Among 11 crystals that contain tin, the aim was to find one with a band gap of 0.691 eV within 0.070 eV. The band gap was calculated for one candidate at a time with r2SCAN-L in VASP. All crystal structures had been relaxed with r2SCAN before these calculations.

Known values of the mean atomic mass for all candidates were as follows.

```
candidate           mean atomic mass (u)
GaSnCl5 (Immm)                      52.2
MoSnO4 (I4_1md)                     46.4
BeAg2SnSe4 (I-4)                    82.4
GaSnBr5 (Immm)                      84.0
Ti3Sn (P6_3/mmc)                    65.6
ZnSnO3 (R-3)                        46.4
HgSnSe (Cmme)                      132.8
HfSnO4 (I4_1md)                     60.2
RuSn2 (I4/mcm)                     112.8
La2Ni2Sn (P4/mbm)                  102.8
Mg2Ag4GeSnSe8 (C2)                  81.4
```

Earlier results for crystals that contain tin had shown a tendency for those with a higher mean atomic mass to have a smaller band gap, and the search made use of this.

For ZnSnO3, the first crystal calculated, the result was 1.830 eV. The next candidate, Mg2Ag4GeSnSe8, was chosen for its higher mean atomic mass of 81.4 u, because the previous value was too high. It gave 0.725 eV. This crystal was therefore the one sought, and the search ended.